### Surface energy among films that contain tellurium

We looked for a crystal among 14 films that contain tellurium whose surface energy is 0.39 J/m², with a tolerance of 0.02 J/m². Each candidate was calculated in turn with SevenNet-l3i5 in SevenNet. The table below lists the mean nearest-neighbour distance of each candidate, taken from earlier calculations.

```json
[
  {"candidate": "Pb3TeSe2(100)", "crystal structure": "Immm", "film": "9.6 Å", "mean nearest-neighbour distance (Å)": 3.03},
  {"candidate": "GaBiTeO6(11-20)", "crystal structure": "P312", "film": "5.2 Å", "mean nearest-neighbour distance (Å)": 1.92},
  {"candidate": "NaLiGa2Te4(100)", "crystal structure": "I-4", "film": "6.8 Å", "mean nearest-neighbour distance (Å)": 2.66},
  {"candidate": "CdHg4Te5(100)", "crystal structure": "I-4m2", "film": "4.7 Å", "mean nearest-neighbour distance (Å)": 2.79},
  {"candidate": "Ag2GeTeS2(010)", "crystal structure": "Imm2", "film": "17.8 Å", "mean nearest-neighbour distance (Å)": 2.41},
  {"candidate": "Mg2Zn3TeSe4(11-20)", "crystal structure": "R3m", "film": "8.2 Å", "mean nearest-neighbour distance (Å)": 2.49},
  {"candidate": "SnPbTe2(110)", "crystal structure": "P4/mmm", "film": "12.7 Å", "mean nearest-neighbour distance (Å)": 3.05},
  {"candidate": "FeCoTe2(100)", "crystal structure": "Imm2", "film": "9.8 Å", "mean nearest-neighbour distance (Å)": 2.51},
  {"candidate": "SnTe(001)", "crystal structure": "rock salt", "film": "12.8 Å", "mean nearest-neighbour distance (Å)": 3.01},
  {"candidate": "Zn4HgTeSe4(100)", "crystal structure": "Imm2", "film": "6.3 Å", "mean nearest-neighbour distance (Å)": 2.49},
  {"candidate": "Al2TeC(11-20)", "crystal structure": "R3m", "film": "5.4 Å", "mean nearest-neighbour distance (Å)": 2.06},
  {"candidate": "TlMo3Te3(10-10)", "crystal structure": "P6_3/m", "film": "8.4 Å", "mean nearest-neighbour distance (Å)": 2.85},
  {"candidate": "NiPdTe4(010)", "crystal structure": "C2/m", "film": "6.0 Å", "mean nearest-neighbour distance (Å)": 2.55},
  {"candidate": "AlCuTe2(11-20)", "crystal structure": "R-3m", "film": "5.9 Å", "mean nearest-neighbour distance (Å)": 2.67}
]
```

Previous results for films that contain tellurium suggest that the mean nearest-neighbour distance and the surface energy tend to move in opposite directions: a larger mean nearest-neighbour distance mostly means a lower surface energy. We let this guide our choice.

For FeCoTe2(100), our first candidate, we get a surface energy of 0.48 J/m². The result is too high. NaLiGa2Te4(100), with a mean nearest-neighbour distance of 2.66 Å, is a candidate with a larger mean nearest-neighbour distance, and it gives 0.26 J/m². Following a straight line through the last two points, the target should be at a mean nearest-neighbour distance of roughly 2.57 Å. NiPdTe4(010) (2.55 Å) is the closest remaining candidate, and it gives 0.38 J/m². That is close enough, so this is the one.